### Which of the crystals that contain cadmium has the wanted band gap

Calculations with PBE in GPAW 26.7.0 are used to find which of 15 crystals that contain cadmium reaches a band gap of 0.5 eV, within 0.1 eV. We go through the candidates one by one. These results rest on structures relaxed with PBEsol, which is another method than the one used here.

We start from what is known. The following table lists the mean atomic mass of each candidate.

```
candidate,mean atomic mass (u)
ZnCdW2O8 (P2),56.12
Cd2TeSe (Cm),107.85
ZnCdAu2 (P2/m),142.93
Zn3Be2CdTe6 (P1),91.01
ZnCd3Sn2O8 (Pm),54.86
Zn2Cd2TeSeS2 (Fmm2),78.28
ZnCd2Se3 (Imm2),87.85
MgCd4O5 (Cm),55.39
CaZnCd2F8 (Immm),40.19
Zn2CdSe3 (P6_3mc),80.01
Mn2CdPdSb2 (Pm),95.37
Cd2Pd (I4/mcm),110.41
ZnCdTe2 (I-42d),108.25
CdPd2 (P6_3/mmc),108.42
Na2SrCdSb2 (Pmc2_1),81.59
```

A trend from earlier results guides the choice. Among crystals that contain cadmium, those whose mean atomic mass is higher mostly have a band gap that is smaller.

First in line is Zn3Be2CdTe6. The calculated band gap is 1.8 eV. The value is above the target. We therefore choose Cd2Pd, which has a higher mean atomic mass of 110.41 u, and obtain 0.0 eV. Drawing a straight line through the last two results, we expect the target near a mean atomic mass of 105.02 u. The closest remaining candidate is Cd2TeSe at 107.85 u, and it gives 0.5 eV. That is close enough to 0.5 eV, and the search ends with this crystal.